Of 9 crystals that contain tungsten, which reaches a formation energy of -0.4838 eV/atom, within 0.1000 eV/atom? Calculations with r2SCAN in the unnamed code answer this, one candidate at a time. For each candidate, the mean nearest-neighbour distance from earlier calculations is:

\begin{tabular}{lr}
\hline
candidate & mean nearest-neighbour distance (Å) \\
\hline
IrWO4 (P-42\_1m) & 1.944 \\
Al5CuWMo (P4/mmm) & 2.661 \\
W2MoSi6 (C2/m) & 2.586 \\
Ru3WSi2 (P4/mmm) & 2.519 \\
CoW7 (Cmmm) & 2.699 \\
TiIrWMo (F-43m) & 2.704 \\
MgWO4 (P2/c) & 1.871 \\
Sr2MgWO6 (I4/m) & 2.072 \\
Co4W (I4/m) & 2.442 \\
\hline
\end{tabular}

Among crystals that contain tungsten, those with a larger mean nearest-neighbour distance have mostly had a higher formation energy in earlier results, and the search uses this.

CoW7 is calculated first and gives 0.1077 eV/atom. This is too high, so the next candidate has a smaller mean nearest-neighbour distance: Ru3WSi2, with 2.519 Å. It gives -0.4678 eV/atom. That is close enough to the target, and this crystal is the one looked for.